Matching a set mean nearest-neighbour distance for Ba4As3 (I-43d) by varying the strain along [001] under uniaxial stress

At which strain along [001] under uniaxial stress does the mean nearest-neighbour distance of Ba4As3 (I-43d) come to 3.219 Å, within 0.004 Å? Calculations with PBEsol, run in Quantum ESPRESSO, are used to find out. Results can only be obtained for -4.5, -3, -1.5 and 0 %.

The search begins at 0 %, which gives 3.276 Å. At this stage the result is too high. It is known that stretching a crystal usually moves its atoms apart, so the search moved to −1.5 %, which gave 3.247 Å. A linear estimate from the last two runs puts the target at roughly −2.9 %. The closest setting available is −3 %, and it gives 3.219 Å. With 3.219 Å at −3 %, the target of 3.219 Å is reached. In total, three runs were made.